We want the share of Ti replaced by Cr at which TiN (rock salt) has a lattice parameter a of 4.2330 Å. A deviation of up to 0.0040 Å is acceptable. The calculations use BEEF-vdW in VASP. Runs are available only at 0, 25, 50, 75 and 100 %.

The starting point is 75 %. There the value is 4.1935 Å.

This value is too low. One run does not show which way to go. So a second run is made at 25 %, and it gives 4.2307 Å. That result is close enough to the target of 4.2330 Å. The search stops here.